### The mean nearest-neighbour distance of AlP (wurtzite) as a function of biaxial strain in the (11-20) plane, and where it meets the target

The aim here is a mean nearest-neighbour distance of 2.3218 Å for AlP (wurtzite), accurate to 0.0020 Å, and the setting to vary is the biaxial strain in the (11-20) plane. All runs use LDA in GPAW 26.7.0. The calculations are limited to a fixed set of settings, namely -3.6, -2.4, -1.2 and 0 %, and no values in between are available.

The first run, at 0 %, gives 2.3516 Å. The value so far is too high. Since stretching a crystal usually moves its atoms apart, the next setting should lie on the side this indicates, and so we take -2.4 %, which gives 2.3225 Å. This result is within the tolerance, so the search is finished.